The question here is at which pressure the mean nearest-neighbour distance of SrAl2Si2 (P-3m1) reaches 2.6262 Å, within 0.0020 Å. We answer it with TPSS calculations in VASP. The available settings are limited to 0, 1, 2 and 3 GPa.

The first calculation is done at 0 GPa. It comes out at 2.6577 Å. Our current value is too high, and pressure usually brings the atoms closer together. The search therefore moves to 1 GPa, which gives 2.6448 Å.

From a straight line through the previous two runs, the estimate is about 2.4 GPa. The next run is at 2 GPa, as near to it as we can get, giving 2.6328 Å. A linear estimate from the last two runs points to about 2.6 GPa. The nearest setting we can use is 3 GPa, and it gives 2.6216 Å. Between the neighbouring settings 2 GPa and 3 GPa, the results bracket the target of 2.6262 Å, but neither lies within the tolerance. So no available setting works here. The nearest is 3 GPa, giving 2.6216 Å, and a straight line between the two results suggests the target would be met at about 2.6 GPa.